### Search for a prescribed Young's modulus among crystals of space group P3m1 that contain tin

Among 15 crystals of space group P3m1 that contain tin, we seek one with a Young's modulus of 72.81 GPa ± 4.00 GPa, computing candidates in turn with SevenNet-l3i5 using SevenNet. From earlier calculations, the candidates have the following mean nearest-neighbour distances:

```
candidate   mean nearest-neighbour distance (Å)
Si2SnC3                                   1.815
MgSnN2                                    2.072
Si2GeSnC2                                 1.986
Cu2AgAuSn4                                2.682
Si3GeSn2                                  2.495
SiGe2Sn3                                  2.609
Si8Ge3Sn                                  2.414
MgSnP2                                    2.519
Si5SnPbC5                                 1.991
HfGe3Sn4                                  2.642
Si2Ge3Sn                                  2.465
MgSnAs2                                   2.615
NiCu2AuSn4                                2.615
CuAuSnBi                                  2.736
InAuPdSn                                  2.796
```

For crystals of space group P3m1 that contain tin, earlier results link a larger mean nearest-neighbour distance mostly to a lower Young's modulus. This guides the selection.

The calculation begins with InAuPdSn and yields 43.58 GPa.

Too low. A smaller mean nearest-neighbour distance is needed, so SiGe2Sn3 (mean nearest-neighbour distance 2.609 Å) is calculated, giving 44.91 GPa.

This is too low, so a crystal with a smaller mean nearest-neighbour distance follows: Si8Ge3Sn (2.414 Å), giving 98.73 GPa.

A straight line through the last two results puts the target at a mean nearest-neighbour distance of about 2.508 Å. Of the remaining candidates, MgSnP2 (2.519 Å) comes nearest and gives 55.95 GPa.

The linear estimate is a mean nearest-neighbour distance of about 2.478 Å. Si2Ge3Sn, whose mean nearest-neighbour distance is 2.465 Å, comes nearest and gives 74.94 GPa.

This crystal meets the target of 72.81 GPa, ending the search after five runs.